## A crystal with the target band gap among crystals that contain fluorine

Which of 11 crystals that contain fluorine has a band gap of 2.488 eV, within 0.200 eV? To answer this, I calculated the band gap of one candidate after another with HSE06@PBE in GPAW. Prior to these calculations, the crystal structures were relaxed with PBEsol. The table below gives the known mean atomic mass for every candidate.

| candidate | structure | mean atomic mass (u) |
|---|---|---|
| CsRbRe2N4F4 | C2 | 60.23 |
| CaZnCd2F8 | Immm | 40.19 |
| NaAgF2 | P4/mmm | 42.21 |
| CdPb3F8 | Pm-3m | 73.83 |
| Na2MgF4 | I4/mmm | 20.90 |
| NaInGeF6 | F-43m | 36.05 |
| Zr3PbO4F6 | Fm-3m | 47.06 |
| Na2LiF3 | Immm | 18.32 |
| AlGaAg6F12 | R-3m | 48.60 |
| Mg3CdH5F3 | Amm2 | 20.61 |
| Na4ClF3 | Pm-3m | 23.05 |

Earlier results for crystals that contain fluorine show that those with a higher mean atomic mass mostly have a smaller band gap. I used this to guide the choice of the next candidate.

The first candidate is Na4ClF3, whose band gap comes out as 7.574 eV. Because this is too high, I picked CsRbRe2N4F4 next, with a higher mean atomic mass (60.23 u). The calculation yields 2.058 eV. The value is below the target. Moving to a lower mean atomic mass, I calculated AlGaAg6F12, whose mean atomic mass is 48.60 u, and found 2.516 eV. This crystal is therefore the one I was looking for.